**Setting the maximum zone-centre phonon frequency without LO shift of Cs2O (R-3m) by biaxial strain in the (0001) plane**

Calculations with PBEsol in VASP were run to find the biaxial strain in the (0001) plane that brings the maximum zone-centre phonon frequency without LO shift of Cs2O (R-3m) to 298.7 cm⁻¹, within 2.0 cm⁻¹. Calculations can only be run at -1.5, 0, +1.5 and +3 %.

A first run at 0 % results in 286.7 cm⁻¹. With the value below the target and only one run so far, a second run at -1.5 % is needed. It yields 299.4 cm⁻¹. Since the result falls within the tolerance of the target, the search ends. For exactly 298.7 cm⁻¹, interpolation between the runs suggests a setting of about -1.42 %.